Target ionisation energy: a search among films with (0001) faces

Search over 12 films with (0001) faces. Target ionisation energy: 6.9 eV within 0.1 eV. Each candidate is a separate PBEsol calculation in Quantum ESPRESSO. Earlier calculations give the band gap for every candidate. These values are listed here.

| candidate | crystal structure | film | band gap (eV) |
|---|---|---|---|
| ZnSnO3(0001) | R-3 | 9.4 Å | 2.1 |
| RbSn3(0001) | P6_3/mmc | 5.4 Å | 0.5 |
| Al5InO9(0001) | – | 13 Å, In at the surface | 2.0 |
| In2S3(0001) | R-3c | 5.9 Å | 1.3 |
| Sr3GaN3(0001) | P6_3/m | 10.7 Å | 0.7 |
| CaCd2Sb2(0001) | – | 8 Å, Cd at the surface | 0.6 |
| Na3Bi(0001) | P6_3/mmc | 4.8 Å | 0.2 |
| Bi2O3(0001) | R-3c | 6.9 Å | 2.1 |
| In2O3(0001) | P3_121 | 9.8 Å | 0.6 |
| Cu3AuO2(0001) | R-3m | 8.7 Å | 0.3 |
| SiO2(0001) | P3_121 | 7.3 Å | 3.6 |
| Sc2O3(0001) | P-3m1 | 5.5 Å | 4.0 |

For films with (0001) faces, earlier results link band gap and ionisation energy. A larger band gap mostly means a higher ionisation energy. The next candidate is chosen on that basis.

Candidate 1 is RbSn3(0001). The calculated ionisation energy is 3.5 eV. The result is below the target. SiO2(0001) has a larger band gap (3.6 eV) and is tried next. It gives 8.5 eV. That is too high. Next comes a crystal with a smaller band gap: ZnSnO3(0001), at 2.1 eV. It gives 7.0 eV. This is the crystal that was looked for. The search ends here.